# Finding the biaxial strain in the (001) plane that gives Ga2AsN (Cm) a chosen in-plane stress

For Ga2AsN (Cm), I searched for the biaxial strain in the (001) plane that gives an in-plane stress of 1.5 GPa within 0.2 GPa, using calculations with vdW-DF-cx in SIESTA. My calculations are limited to the settings -1, -0.5, +0.5 and +1 %.

I started at +0.5 % and got 0.8 GPa.

Because more stretching needs more tensile stress, and my value was too low, I tried +1 % next and obtained 1.5 GPa. That is close enough to the target of 1.5 GPa, and the search ended after two runs.